Among 12 antimony-doped crystals, which one has a maximum gap near the Fermi level equal to 0.8 eV, to within 0.1 eV? We answer this by calculating the maximum gap near the Fermi level of candidates in turn, using PBEsol in GPAW. The following table lists the distance to the site's neighbours of the candidates, as found in earlier calculations.

| candidate | crystal structure | defect | mean distance to neighbours (Å) |
|---|---|---|---|
| Ge2SiN4 | Pm | Sb-doped, cell of 28 atoms | 2.034 |
| ZnSe2 | Pa-3 | Sb-doped, cell of 24 atoms | 2.629 |
| Si5Sn | Imm2 | Sb-doped, cell of 30 atoms | 2.602 |
| SnC | wurtzite | Sb-doped, cell of 36 atoms | 2.158 |
| SnF2 | P4_12_12 | Sb-doped, cell of 24 atoms | 2.147 |
| Si7Ge3 | R3m | Sb-doped, cell of 30 atoms | 2.586 |
| Cs2AgBiBr6 | Fm-3m | Sb-doped, cell of 40 atoms | 2.792 |
| Si3Ge | R3m | Sb-doped, +1.5% biaxial strain in the (0001) plane, cell of 28 atoms | 2.579 |
| ZnS | zinc blende | Sb-doped, cell of 32 atoms | 2.522 |
| Al5AsP4 | I-4m2 | Sb-doped, cell of 30 atoms | 2.591 |
| SiGe3O8 | Cmmm | Sb-doped, cell of 24 atoms | 2.031 |
| GeC3O8 | C2 | Sb-doped, cell of 24 atoms | 2.018 |

Among antimony-doped crystals, a larger distance to the site's neighbours has mostly gone with a smaller maximum gap near the Fermi level in earlier results, and this guides which candidate to try. Starting with Sb-doped SiGe3O8, the calculation gives 1.2 eV. Too high, so a larger distance to the site's neighbours is wanted. We take Sb-doped SnC (2.158 Å), which yields 0.9 eV. This is the crystal we were looking for, so the search ends here.